### Selecting among films with (11-20) faces by electron affinity

This memo describes a search among 11 films with (11-20) faces for a crystal whose electron affinity is 4.1 eV, within 0.1 eV. Each candidate is calculated in turn with r2SCAN+D3(BJ) in VASP. The calculations were performed on crystal structures previously relaxed with PBEsol. Earlier calculations give the band gap of each candidate, as listed below.

```
candidate,crystal structure,film,band gap (eV)
ZnHg4Se5(11-20),R3m,4.3 Å,1.59
Al2SbP(11-20),P3m1,8.2 Å,1.49
Cd2HgSeS2(11-20),P3m1,8.4 Å,1.58
AlAs(11-20),wurtzite,10.0 Å,1.90
Al3GaSb4(11-20),R3m,4.4 Å,1.55
InSb(11-20),wurtzite,9.2 Å,1.27
Al3As2P(11-20),P3m1,7.9 Å,1.50
Al4C3(11-20),R-3m,6.7 Å,1.70
ZnTe(11-20),wurtzite,8.5 Å,2.62
AlGaAsN(11-20),R3m,7.1 Å,0.71
Cd4SbPCl2(11-20),–,"9 Å, Sb at the surface",1.08
```

In earlier results for films with (11-20) faces, the band gap and the electron affinity mostly move in opposite directions, so that a larger band gap tends to mean a smaller electron affinity. The candidates are picked with this in mind.

We start with Cd2HgSeS2(11-20), which gives 4.4 eV.

Since the value is too high, the next choice is AlAs(11-20), with a larger band gap of 1.90 eV. The result is 3.8 eV.

A straight line through the last two results puts the target at a band gap of about 1.74 eV. Of the candidates left, Al4C3(11-20) comes nearest, at 1.70 eV, and it gives 3.2 eV.

For Al4C3(11-20), the value moved away from the target rather than toward it. The band gap is therefore not all that counts, and the search goes on. Since the value is too low, the next choice is ZnHg4Se5(11-20), with a smaller band gap of 1.59 eV. The result is 4.0 eV.

With this result, the search for a crystal near 4.1 eV is complete.